The aim is to find which of 8 crystals of two elements has an effective hole mass of 0.18 mₑ, within 0.03 mₑ. The effective hole mass is calculated for one candidate at a time with rSCAN in VASP 6.6.1. Before the present calculations, each structure was relaxed with PBE+D3(BJ). Earlier calculations provide the band gap of all candidates. They are collected in the table below.

| candidate | structure | band gap (eV) |
|---|---|---|
| MoS2 | R3m | 0.856 |
| InTe | C2/m | 0.354 |
| SnO | Pmn2_1 | 1.576 |
| InS | C2/m | 1.109 |
| InSe | P-6m2 | 0.697 |
| BiBr3 | P-31m | 2.920 |
| InSe | C2/m | 0.860 |
| WSe2 | P6_3/mmc | 0.971 |

The choice is guided by earlier results for crystals of two elements: a larger effective hole mass is mostly found where the band gap is larger.

The first calculation, for InS, yields an effective hole mass of 0.32 mₑ.

The value exceeds the target, so the search moves to a smaller band gap. MoS2, at 0.856 eV, gives 0.66 mₑ.

The result for MoS2 moved away from the target, against the rule of thumb, so band gap alone does not decide the outcome. The search continues. To bring the value down, InTe is calculated next, with a smaller band gap of 0.354 eV. It yields 0.19 mₑ.

The value falls inside the tolerance. This is the crystal the search was for.